**Target ionisation energy across sheets that contain phosphorus**

The aim is to find, among 13 sheets that contain phosphorus, one with an ionisation energy of 5.306 eV, within 0.050 eV. Candidates are calculated one by one with PBE+D3(BJ) in Quantum ESPRESSO 7.5.

The band gap of every candidate is known from earlier calculations:

```json
[
  {"candidate": "In2PBr", "form": "single layer", "band gap (eV)": 0.30},
  {"candidate": "P2S3", "form": "2 layers", "band gap (eV)": 1.96},
  {"candidate": "P2Se3", "form": "2 layers", "band gap (eV)": 1.59},
  {"candidate": "BP", "form": "single layer", "band gap (eV)": 0.89},
  {"candidate": "AlB3P2N2", "form": "single layer", "band gap (eV)": 1.67},
  {"candidate": "LiPH2O2", "form": "2 layers", "band gap (eV)": 5.34},
  {"candidate": "InCuP2Se6", "form": "single layer", "band gap (eV)": 0.60},
  {"candidate": "ZnPS3", "form": "3 layers", "band gap (eV)": 2.10},
  {"candidate": "GeP", "form": "3 layers", "band gap (eV)": 0.55},
  {"candidate": "Zn2PCl", "form": "single layer", "band gap (eV)": 0.18},
  {"candidate": "SiGeP2", "form": "single layer", "band gap (eV)": 1.59},
  {"candidate": "SiP", "form": "single layer", "band gap (eV)": 1.86},
  {"candidate": "Al2PCl", "form": "2 layers", "band gap (eV)": 0.66}
]
```

For sheets that contain phosphorus, earlier results show band gap and ionisation energy mostly rising together. A larger band gap therefore points to a higher ionisation energy.

Candidate one is LiPH2O2, at 6.258 eV.

The value exceeds the target, which points to a smaller band gap. ZnPS3, with 2.10 eV, gives 6.005 eV.

Too high, so the search moves to a smaller band gap and takes GeP (0.55 eV), which yields 4.800 eV.

Drawing a straight line through the two latest points gives a band gap near 1.20 eV, so BP (0.89 eV) is next. It gives 5.109 eV.

This is too low, so the next candidate has a larger band gap: P2Se3, at 1.59 eV. It gives 5.276 eV.

The search ends here. This crystal meets the target of 5.306 eV.